# Search over biaxial strain in the (0001) plane for a target strain normal to the plane of MgZn3O4 (P3m1)

Which biaxial strain in the (0001) plane gives MgZn3O4 (P3m1) a strain normal to the plane of -1.83 %, to within 0.20 %? This is determined by calculations with r2SCAN in VASP 6.6.1. The available settings are -1.6, -0.8, +0.8 and +1.6 %, and runs at any other setting are not possible.

The first run, at -0.8 %, gives 0.82 %.

The search moves to +1.6 %, because the value is too high and a crystal that is stretched in a plane usually gets thinner across it. At +1.6 % the result is -1.84 %. This matches the target within tolerance. Two runs in total.